We look for a crystal among 9 crystals of space group Fmm2 with a bulk modulus of 99.36 GPa. A result within 9.00 GPa counts. Each candidate is calculated on its own with MACE-MPA-0 in MACE. Below is the volume per atom of each candidate. These numbers are from earlier calculations.

```
candidate    volume per atom (Å³)
TaNb7P8                    15.496
Al3InNi2                   15.086
CoNi3B2                     8.752
NiAu2Pd2Pt3                15.723
TiTaAl9W                   15.016
Nb4CN3                     11.083
Al3InPd2                   17.222
Ag2Hg4Pd3                  18.744
Ti2W2C3N                   10.308
```

Among crystals of space group Fmm2, a larger volume per atom mostly goes with a lower bulk modulus. This is known from earlier results. It guided my choice.

The search begins with CoNi3B2. Its bulk modulus is 246.01 GPa. That value is too high. We move to a larger volume per atom and take TiTaAl9W, whose volume per atom is 15.016 Å³. The result is 154.22 GPa. This is too high. So we pick a crystal with a larger volume per atom: Al3InPd2, with 17.222 Å³. It gives 96.86 GPa. The value is close enough to 99.36 GPa. This crystal is the answer.